**How to search crystals of three elements for a target density**

Here we search among 14 crystals of three elements for a density of 14.3 g/cm³. A result within 0.2 g/cm³ counts as a match. We calculate the candidates one after another with PBEsol in VASP. The table below lists the mean atomic mass of each candidate, which is already known:

| candidate | structure | mean atomic mass (u) |
|---|---|---|
| MgZn7O8 | C2/m | 38.1 |
| TiNbS4 | Cmmm | 44.8 |
| CrNiAs2 | P-3m1 | 65.1 |
| CoPtSi4 | P4/mmm | 61.1 |
| Fe2Co5Cu3 | P3m1 | 59.7 |
| CuAuI2 | R3m | 128.6 |
| YGaN2 | P-3m1 | 46.7 |
| ZrTiO4 | R-3m | 33.8 |
| HfAlAu2 | Heusler | 149.9 |
| AgAuO2 | P-3m1 | 84.2 |
| MnTeO | I-4m2 | 66.2 |
| TaNbAl6 | P-6m2 | 54.5 |
| LiBiO3 | P2_1/c | 52.8 |
| Tl2SnCl6 | Fm-3m | 82.2 |

Earlier calculations on crystals of three elements show a trend that guides our choice: crystals of this kind with a higher mean atomic mass mostly have a higher density. We start with Fe2Co5Cu3, whose density comes out as 9.2 g/cm³. Since the value is too low, a crystal with a higher mean atomic mass is chosen next. This is CuAuI2, with 128.6 u, and it gives 7.3 g/cm³. The result for CuAuI2 moved away from the target, against the rule of thumb. So the mean atomic mass is not all that matters here. We continue the search. Since the value is too low, a crystal with a higher mean atomic mass is chosen next. This is HfAlAu2, with 149.9 u, and it gives 14.3 g/cm³. This matches the target of 14.3 g/cm³, so this crystal is the one we were looking for. The search took three runs.